This search asks which share of Sb replaced by As gives AlIn4Sb5 (I-4) a mean nearest-neighbour distance of 2.697 Å, with a tolerance of 0.010 Å. The answer comes from a series of calculations with PET-OMat-S in UPET 0.3.1. Only 0, 20, 60, 80 and 100 % are available as settings for the runs, and any answer must be chosen from among them.

Our first calculation, at 80 %, yields 2.605 Å.

The value falls short of the target, but we need a second point to see the trend. At 60 % we obtain 2.631 Å.

A linear estimate from the last two runs points to roughly 9 %. The nearest setting we can use is 0 %, which gives 2.788 Å.

The last two runs define a straight line that crosses the target at around 35 %. At 20 %, the closest setting to that, the result is 2.698 Å.

This is close enough to 2.697 Å to count as a match, so no further runs are needed. In total we made four runs.